Calculations with PBEsol in VASP are run on 13 crystals that contain iron in turn. The aim is a Debye temperature of 531 K. The tolerance is 10 K. The table below gives the known mean atomic mass of each candidate.

```
candidate              mean atomic mass (u)
FeSe2 (Pnnm)                             71
VAlFe2 (Heusler)                         47
FeCo2Pt (Pmmm)                           92
CdFeO2 (P4/mmm)                          50
CaMgFeH6 (F-43m)                         14
Sr2YFeO6 (Fm-3m)                         42
ZrFe2Si2 (I4/mmm)                        52
FeW3 (Fm-3m)                            152
Fe2CoRh (Heusler)                        68
BeFeCoSi (F-43m)                         38
GaFe3N (Pm-3m)                           50
Nb2Fe2SbAs (P-4m2)                       82
NbFeSb (half-Heusler)                    90
```

The choice of candidates is guided by earlier results for crystals that contain iron. In these, the Debye temperature is mostly lower when the mean atomic mass is higher. Candidate one is VAlFe2. It yields 676 K. The value exceeds the target. A crystal with a higher mean atomic mass is chosen next: Nb2Fe2SbAs, at 82 u. It gives 437 K. Fitting a straight line to the last two results gives a mean atomic mass of about 68 u. Of the candidates left, Fe2CoRh is closest, with 68 u. It yields 414 K. Fe2CoRh breaks the expected tendency. Its result is further from the target than before. The mean atomic mass is therefore not the only factor. Since the value is too low, the next crystal needs a lower mean atomic mass. GaFe3N has a mean atomic mass of 50 u. Its calculated value is 656 K. A linear estimate from the last two results points to a mean atomic mass of about 59 u. The closest remaining candidate is ZrFe2Si2, with 52 u. Its result is 536 K. The target of 531 K is met by this crystal. The search stops after five runs.